At which pressure does the lattice parameter c of CsYO2 (P6_3/mmc) come to 13.666 Å, within 0.020 Å? We settle this by calculations with SevenNet-l3i5 in SevenNet. Calculations are available only at the following settings: 0, 1.5, 3, 4.5 and 6 GPa.

We begin at 0 GPa and obtain 13.766 Å. With the result too high, we can rely on a simple physical fact: pressure usually shortens the lattice parameters. The setting that this suggests next is 1.5 GPa, and it gives 13.654 Å. That is close enough to the target of 13.666 Å, and the search stops. For reference, an interpolation between the runs gives about 1.34 GPa for exactly 13.666 Å.